Search for the biaxial strain in the (010) plane that gives NbV (Cmmm) the wanted volume per atom

Calculations with PBEsol (Quantum ESPRESSO 7.5) were used to establish which biaxial strain in the (010) plane brings the volume per atom of NbV (Cmmm) to 15.010 Å³, with a tolerance of 0.030 Å³. At -2.4, -1.2, 0, +1.2 and +2.4 %, and at no other setting, runs could be performed.

Starting at 0 %, the calculation yields 15.321 Å³.

Given that stretching a crystal usually gives it more volume, and that the value so far is too high, the next setting is -1.2 %. It gives 15.173 Å³.

The linear estimate based on the last two runs is about -2.5 %. Running at the nearest available setting, -2.4 %, yields 15.015 Å³.

The search stops at -2.4 %, which gives 15.015 Å³ and so meets the target.